# Picking a crystal with a given effective hole mass from crystals of three elements

Goal: among 10 crystals of three elements, find one whose effective hole mass is 0.6 mₑ, allowing 0.1 mₑ either way. We run PBEsol in SIESTA for one candidate at a time. The crystal structures had been relaxed with LDA before these calculations.

Earlier calculations give the minimum direct gap for each candidate:

| candidate | structure | minimum direct gap (eV) |
|---|---|---|
| Lu3In2N5 | C2/m | 1.5 |
| AlGa4As5 | Cm | 1.0 |
| Hf3Si3N8 | R3 | 2.7 |
| InBN2 | P3m1 | 0.5 |
| Zn5TeSe4 | R3m | 0.7 |
| Zr3Si3N8 | R3 | 2.4 |
| ScInN2 | P3m1 | 1.2 |
| Al3BAs4 | R3m | 0.6 |
| ZrSi7C8 | P3m1 | 1.0 |
| WSb2O6 | Aea2 | 1.3 |

To choose among the candidates, we lean on earlier results for crystals of three elements. In those, a larger minimum direct gap mostly came with a larger effective hole mass.

1. We start with Zn5TeSe4, which gives 0.3 mₑ.
2. Too low, so the next candidate should have a larger minimum direct gap. We take AlGa4As5 (1.0 eV) and get 0.1 mₑ.
3. AlGa4As5 does not follow the rule of thumb: its result moved away from the target. So the minimum direct gap is not everything, and we continue. Since that falls short, we go for a larger minimum direct gap. Lu3In2N5, with a minimum direct gap of 1.5 eV, gives 0.6 mₑ.

The result falls inside the tolerance, so this crystal is the one we were after.